For ZrTiCu2 (Amm2), the biaxial strain in the (100) plane giving a Fermi velocity of 1.800 ×10⁵ m/s, within 0.009 ×10⁵ m/s, was sought. The runs used optB86b-vdW in VASP. The calculations used structures previously relaxed with PBEsol. Runs were available for -1.6, -0.8, 0, +0.8 and +1.6 %, and only for these.

At +0.8 %, the starting point, the result was 1.922 ×10⁵ m/s.

The first value exceeded the target, and a second run at 0 % was needed to find the direction. It gave 1.877 ×10⁵ m/s.

The straight line through the last two points crossed the target at about −1.37 %. At −1.6 %, the nearest setting, the result was 1.795 ×10⁵ m/s.

With this the target of 1.800 ×10⁵ m/s was met within the tolerance, and the search stopped.

The table below lists each run described above, in chronological order.

| strain (%) | mean Fermi velocity (×10⁵ m/s) |
|---|---|
| 0.8 | 1.922 |
| 0 | 1.877 |
| −1.6 | 1.795 |